**Selection of a crystal with a chosen effective electron mass from crystals that contain manganese**

Which of 12 crystals that contain manganese has an effective electron mass of 2.15 mₑ, within 0.08 mₑ? The effective electron mass is calculated with PBEsol in Quantum ESPRESSO, one candidate at a time.

The band gap of each candidate is known from earlier calculations and is listed below.

| candidate | structure | band gap (eV) |
|---|---|---|
| Mn3O4 | Fdd2 | 0.7 |
| VMnCuO4 | Cmcm | 0.4 |
| MnCuO2 | P-1 | 0.6 |
| MgMnTeSe | Pmm2 | 0.6 |
| Sr3VMnO8 | R3m | 1.0 |
| Mn3Hg2O8 | C2/m | 0.5 |
| MgMnTe2 | Cm | 1.3 |
| NaMnO2 | C2/m | 1.3 |
| MnSiN2 | Pna2_1 | 1.4 |
| Cs2MnH3F3 | Fmm2 | 1.5 |
| MgMnCd2S4 | Pm | 0.9 |
| ZrTiMn2O6 | R3 | 1.4 |

Previous results for crystals that contain manganese relate the two properties. Those with a larger band gap mostly have a larger effective electron mass, and this directs the choice.

The calculation for MgMnTe2, the first candidate, yields 1.63 mₑ.

This is too low, so a crystal with a larger band gap is next: Cs2MnH3F3, with 1.5 eV. It gives 2.12 mₑ.

The search is complete. This crystal is the one that was looked for.